### Maximum zone-centre phonon frequency without LO shift of YZn (CsCl type) versus pressure: search for a target value

Runs with PBEsol in VASP determine at which pressure the maximum zone-centre phonon frequency without LO shift of YZn (CsCl type) comes to 147.17 cm⁻¹, within 0.50 cm⁻¹. Results can be obtained for 0, 0.5, 1 and 2 GPa, but not for intermediate or other settings.

The run at 0 GPa comes first and gives 144.90 cm⁻¹. With the value of the first run too low at the extreme setting, the search can proceed in one direction only. It continues with 1 GPa, giving 149.57 cm⁻¹.

A linear estimate from the last two runs gives about 0.49 GPa. The closest setting available is 0.5 GPa, which yields 147.21 cm⁻¹. This is within tolerance of the target, 147.17 cm⁻¹, and the search ends after three runs.